The question here is at which biaxial strain in the (0001) plane the mean nearest-neighbour distance of Hf4AlN3 (P6_3/mmc) reaches 2.3070 Å, within 0.0008 Å. I answer it with calculations using PBEsol in VASP. The calculations can be set up at -1, -0.5, 0, +0.5 and +1 %, and at no other settings.

Starting at 0 %, the calculation gives 2.3127 Å. The value so far is too high. Since stretching a crystal usually moves its atoms apart, the next run moves to -1 %, which gives 2.3053 Å. Between -1 % and 0 % the value passes the target, so -0.5 % is next. It gives 2.3091 Å. The available settings do not allow a result within the tolerance of the target. The two neighbours -1 % and -0.5 % bracket the target of 2.3070 Å, but both miss it. The better of them is -1 %, with 2.3053 Å. Drawing a straight line between their results, the target is reached at about -0.78 %.